The question is at what pressure the change in volume per atom of BaHfTi2O7 (Imma) reaches −7.564 %, to within 0.300 %. It is answered by calculations with MACE-MPA-0 in MACE. Worth bearing in mind that runs are limited to 4, 8, 12 and 16 GPa.

We begin at 8 GPa, which gives −4.274 %. The value is above the target. With only one point the direction is unknown, so we try 4 GPa, which gives −2.261 %. By a linear estimate the target sits at about 14.5 GPa, so the next run is at the nearest available setting, 16 GPa. Result: −7.748 %. Inside the tolerance, so no further runs are needed. Three runs in all.

The runs above are tabulated here in the sequence they were done.

```
pressure (GPa)  change in volume (%)
8                             −4.274
4                             −2.261
16                            −7.748
```